# A step-by-step screen of crystals of space group P3m1 for a wanted elastic constant C12

Our question is which of 12 crystals of space group P3m1 has an elastic constant C12 of 46.1 GPa, allowing a tolerance of 4.0 GPa. We calculate the elastic constant C12 with SevenNet-l3i5 in SevenNet 0.13.0, one candidate after another. For each candidate we also know the mean nearest-neighbour distance from previous calculations. These values are collected in the following table.

```
candidate	mean nearest-neighbour distance (Å)
LuYBi2O6	2.315
Zn5SnTe6	2.707
YScInN3	2.345
Y2GaN3	2.127
MgCd2Hg3Se6	2.680
Cd4TeSeS2	2.623
Ti3Ta3Al2C4	2.269
Hf2TiCN2	2.219
GaInAsN	2.164
MnCd2SeS2	2.545
In4AsP3	2.596
MgSnAs2	2.615
```

For crystals of space group P3m1, earlier results suggest that a larger mean nearest-neighbour distance usually goes together with a lower elastic constant C12. This gives us a useful hint about which candidate to try next. For YScInN3, the first candidate, the result is 128.8 GPa. The result is too high. Following our rule, we turn to Zn5SnTe6, which has a larger mean nearest-neighbour distance of 2.707 Å, and obtain 33.7 GPa. Estimate by straight line: mean nearest-neighbour distance ≈ 2.660 Å. Next MgCd2Hg3Se6 (2.680 Å): 35.0 GPa. That falls short of the target, so we move to a smaller mean nearest-neighbour distance and calculate Cd4TeSeS2 (2.623 Å). The result is 38.2 GPa. From a linear estimate based on the last two results, the target lies at a mean nearest-neighbour distance of about 2.482 Å. Among those left, MnCd2SeS2 is nearest (2.545 Å) and gives 45.5 GPa. This result, 45.5 GPa for MnCd2SeS2, is close enough to 46.1 GPa, so the search is complete after five runs.